## Selecting from films that contain silicon a crystal with a chosen work function

We now seek, among 11 films that contain silicon, a crystal with a work function of 4.71 eV, allowing 0.04 eV. The work function is obtained with PBEsol in GPAW for one candidate after another. Previous calculations provide the mean nearest-neighbour distance for all candidates. They are shown in the table that follows.

```
candidate,crystal structure,film,mean nearest-neighbour distance (Å)
ZrTiSi2(100),–,"7 Å, Ti at the surface",2.4906
AlMoSi(001),–,"8 Å, Al at the surface",2.5910
TaWSi2Ge2(010),Amm2,4.6 Å,2.5760
MoSi2(0001),P6_222,11.0 Å,2.5010
SiPbC2(11-20),R3m,5.1 Å,1.8602
TiCoSi(110),–,"8 Å, Ti at the surface",2.2973
V4Co5Si6(110),–,"9 Å, V at the surface",2.2917
NbWSi2Ge2(010),Cm,6.6 Å,2.5638
Mo2Si3Ge(010),Amm2,9.1 Å,2.5433
Si2Ge2SnC(100),Imm2,5.4 Å,2.1720
YSi2(11-20),P6/mmm,8.1 Å,2.5564
```

Within films that contain silicon, earlier results show a larger mean nearest-neighbour distance mostly paired with a smaller work function, and this is what guides the choice here. The first candidate is NbWSi2Ge2(010), whose work function comes out as 4.57 eV. To bring the value up, we move to a smaller mean nearest-neighbour distance and take ZrTiSi2(100), at 2.4906 Å. The calculation gives 3.78 eV. Against expectation, ZrTiSi2(100) ends up further from the target. The mean nearest-neighbour distance is a guide, not a law, and the search continues. Since the value is too low, the next candidate is SiPbC2(11-20), with a smaller mean nearest-neighbour distance of 1.8602 Å. Its result is 4.79 eV. Since the value is too high, the next candidate is Si2Ge2SnC(100), with a larger mean nearest-neighbour distance of 2.1720 Å. Its result is 4.74 eV. Since the result is within the tolerance, the search has found its crystal.